Identifying a crystal with the required maximum zone-centre phonon frequency without LO shift among crystals of space group P3m1

From a set of 11 crystals of space group P3m1, a crystal with a maximum zone-centre phonon frequency without LO shift of 847.8 cm⁻¹ is sought, with a tolerance of 20.0 cm⁻¹. The maximum zone-centre phonon frequency without LO shift is computed for one candidate at a time using SevenNet-0 in SevenNet 0.13.0. The following table lists the candidates and their known mean atomic mass.

```
candidate    mean atomic mass (u)
Al6CoNiRu                   42.29
MgZnGe2O4                   37.37
NiPtRu2                    113.98
Al2In4Sb5As                 99.75
HfNb2V3N6                   50.10
Cu2AgRu                     84.01
AlB3As2N2                   29.66
Zr4Hf2B5C                   65.66
Zn3BeS4                     41.67
ZrHfNbN3                    67.44
Si7GeC8                     22.83
```

The selection of candidates is guided by earlier results for crystals of space group P3m1, in which a higher mean atomic mass mostly goes with a lower maximum zone-centre phonon frequency without LO shift.

The first calculation is carried out for Al2In4Sb5As and yields a maximum zone-centre phonon frequency without LO shift of 276.4 cm⁻¹. Since the result falls short of the target, the next candidate should have a lower mean atomic mass. Si7GeC8, at 22.83 u, is selected and yields 844.3 cm⁻¹. The value agrees with the target of 847.8 cm⁻¹ within the tolerance, so this crystal is the one being looked for.